Our goal is a crystal with a transverse speed of sound of 2.57 km/s, within 0.08 km/s, chosen from 14 crystals of space group P4/mmm. The calculations use PET-OMAD-S in UPET, and we run them for one candidate at a time. Before we begin, it helps to look at the mean nearest-neighbour distance of each candidate. The values come from earlier calculations and are shown below.

```
candidate,mean nearest-neighbour distance (Å)
BaCa2BiN,2.727
LaY,3.481
LaSnPb2,3.424
Sr2CaSbN,2.696
Al4CuRu,2.511
Cd3SnSe4,2.810
HgPbTeS,2.911
Sn2AsP,2.808
Cd3SnS4,2.690
Ti2BeRu,2.599
K4SeS,3.216
PbBi,3.489
TaNbMo2,2.764
PtIr,2.736
```

Earlier results for crystals of space group P4/mmm show that those with a larger mean nearest-neighbour distance mostly have a lower transverse speed of sound. We can use this to guide our choice among the candidates. Our first choice is LaSnPb2, and the calculation gives 1.07 km/s. Too low. So the next pick has a smaller mean nearest-neighbour distance. BaCa2BiN, with 2.727 Å, gives 2.60 km/s. This matches the target of 2.57 km/s, so this crystal is the one we were looking for. The search took two runs.